## Finding the strain along [0001] under uniaxial stress that gives Zn3GaInO6 (R3m) its wanted minimum direct gap

The aim is to find the strain along [0001] under uniaxial stress at which Zn3GaInO6 (R3m) attains a minimum direct gap of 0.825 eV, to within 0.010 eV. Calculations with PBE in VASP 6.6.1 provide the answer. Runs are available at -3, -1.5, 0, +1.5 and +3 % and at no other settings.

At 0 %, the first calculation yields 0.949 eV.

This is too high, and a single run does not show which way to go, so a second run follows at +1.5 %. It gives 0.894 eV.

From the last two runs, a linear estimate gives about +3.4 %. The nearest setting we can use is +3 %, which yields 0.831 eV.

The value now falls within the tolerance, which ends the search after three runs.